The question addressed here is what biaxial strain in the (001) plane gives Ni7PtSiGe7 (Cm) a strain normal to the plane of 1.65 %, allowing a deviation of 0.20 %. It is answered by calculations with PBEsol in the unnamed plane-wave code. Runs can be carried out at -1.6, -0.8, +0.8 and +1.6 % and at no other settings.

The first run, at +1.6 %, gives -1.77 %.

The result up to this point is too low. Given that a crystal that is stretched in a plane usually gets thinner across it, the setting -0.8 % is taken next, and it gives 0.85 %.

A straight line through the last two runs reaches the target at about -1.53 %. The nearest available setting, -1.6 %, gives 1.74 %.

This value meets the target within the tolerance, and the search is therefore complete.